We look for the share of In replaced by Al that brings the band gap of InSb (zinc blende) to 0.88 eV, allowing a tolerance of 0.03 eV. The calculations use revTPSS in VASP. Note for reference: the atomic positions and cells were relaxed with LDA before these calculations were run. Calculations are available only at 25, 50, 75 and 100 %, so the answer has to be one of these settings.

At 25 %, the starting point, the result is 0.63 eV.

Starting from the end of the range gave a value that was too low. That leaves settings on one side only. With 50 % the result is 0.89 eV.

The result is therefore acceptable and no further runs are needed.